The aim is to find the pressure that brings the lattice parameter a of CsYO2 (P6_3/mmc) to 3.4945 Å, with a tolerance of 0.0030 Å. Runs were done with PBEsol in GPAW 26.7.0. It should be kept in mind that calculations are possible at 0, 1.5, 3, 4.5 and 6 GPa and at no other settings.

A first calculation was made at 0 GPa, giving 3.5011 Å. The value so far is too high. Since pressure usually shortens the lattice parameters, the next run uses 1.5 GPa, which gives 3.4844 Å. The search ends without a match. The settings 0 GPa and 1.5 GPa are neighbours and bracket the target of 3.4945 Å, yet both results lie outside the tolerance. 0 GPa comes closest, giving 3.5011 Å, and linear interpolation places the target at about 0.6 GPa.